Going through crystals that contain gallium for one with the wanted band gap

This search goes through 12 crystals that contain gallium looking for a band gap of 2.03 eV (tolerance 0.08 eV). Each candidate is calculated on its own, using rSCAN in GPAW. All geometries had been relaxed with r2SCAN before this step.

We already have the mean atomic mass for all candidates, listed here:

```
candidate	structure	mean atomic mass (u)
GaIn2As2P	I-4m2	80
Ga2AsP	Cm	61
GaInSb2	C222	107
Ga2AsN	R3m	57
ScAl2GaIn2N6	Cm	40
Al2GaAsP2	Imm2	43
Sc3GaN4	C2/c	33
Ga4Sb2AsP	Cm	79
GaMo2C	P6_3/mmc	68
AlGa4Sb2As3	Cm	77
ScGa2In3N6	C2/m	51
ScAlGa2O6	R3	31
```

Earlier results for crystals that contain gallium show that those with a higher mean atomic mass mostly have a smaller band gap, which helps pick the next candidate.

Run 1 is GaMo2C, and the band gap comes out as 0.00 eV. That falls short. Trying a lower mean atomic mass with ScAlGa2O6 (31 u) gives 4.41 eV. Linear estimate: a mean atomic mass of about 51 u. The nearest remaining candidate is ScGa2In3N6 at 51 u, which gives 1.46 eV. The linear estimate points to a mean atomic mass of about 47 u. Closest among the rest is Al2GaAsP2, with 43 u. Result: 1.78 eV. Going by a linear estimate, the target sits at a mean atomic mass of about 37 u. We ran ScAl2GaIn2N6 (40 u), the closest left, and got 2.03 eV. That settles it: this is the crystal we were looking for.